Finding the pressure at which Al2O3 (R-3c) reaches a target band gap

Using VASP 6.6.1 with PBEsol, we search for the pressure that gives Al2O3 (R-3c) a band gap of 6.315 eV, accepting any result within 0.030 eV of this value. Runs are available at 0, 3, 6, 9 and 12 GPa and at no other setting.

We begin at 0 GPa, where the calculation yields 6.035 eV.
With the first run placed at the outermost setting and its result below the target, every remaining candidate lies on one side. The next step is 6 GPa, and it gives 6.318 eV.
The target of 6.315 eV is thus met within the tolerance, which concludes the search.
An interpolation between the calculated points indicates that the value would equal 6.315 eV at roughly 5.94 GPa.